### Selecting a crystal from crystals of space group P4/mmm by its volume per atom

The question is which of 12 crystals of space group P4/mmm has a volume per atom within 0.2 Å³ of 14.4 Å³. Calculations with PBE in VASP 6.6.1 are made for one candidate after another. The following table lists the mean atomic mass, which is known for every candidate.

| candidate | mean atomic mass (u) |
|---|---|
| SrCdF4 | 46 |
| TaSnPb2O6 | 81 |
| TiMoN2 | 43 |
| TaGa3Co12 | 69 |
| BaTiSO2 | 50 |
| Ti3NbN4 | 37 |
| In2Ni8As | 70 |
| MnNi2Mo | 67 |
| Ag2RhRu | 105 |
| ScZrRu6C2 | 77 |
| TaAlPb2O6 | 72 |
| NaLaRu2O6 | 46 |

Among crystals of space group P4/mmm, a higher mean atomic mass mostly goes with a larger volume per atom, as earlier results show. The search uses this to choose the next candidate. The first calculation is for NaLaRu2O6. It yields a volume per atom of 12.2 Å³. Since the result is too low, MnNi2Mo is chosen next for its higher mean atomic mass of 67 u. It yields 12.7 Å³. Being below the target, this calls for a candidate with a higher mean atomic mass. TaSnPb2O6, at 81 u, gives 14.3 Å³. The result meets the target of 14.4 Å³ within the tolerance. This crystal is the one sought, and the search ends after three runs.